# Biaxial strain in the (0001) plane as a means to set the minimum direct gap of AlSb (wurtzite)

The question is at which biaxial strain in the (0001) plane the minimum direct gap of AlSb (wurtzite) reaches 1.133 eV, within 0.020 eV. Calculations with LDA in ABINIT 10.8.3 answer it. The structures used here come from an earlier relaxation with PBEsol. The calculations cover only the settings -1.5, -0.75, 0, +0.75 and +1.5 %.

Starting at +1.5 %, the value is 0.694 eV. The opening run used the extreme setting at one end. Its result was too low. So the search moves inward to +0.75 %. This gives 0.808 eV. A linear estimate from the last two runs puts the target near -1.39 %. The closest available setting is -1.5 %, which gives 1.133 eV. With this, the target is reached. Three runs were needed in total.